Using PBEsol in VASP, we search for the biaxial strain in the (001) plane at which the volume per atom of HfTa2NbC4 (Cm) comes to 11.11 Å³, allowing a deviation of 0.02 Å³. Our calculations admit no settings other than -2.25, -1.5, -0.75 and 0 %.

The search opens with a run at 0 %. It yields 11.24 Å³.

The value so far is too high. Since stretching a crystal usually gives it more volume, the next run moves to -0.75 %, which gives 11.12 Å³.

The value falls within the tolerance, which concludes the search.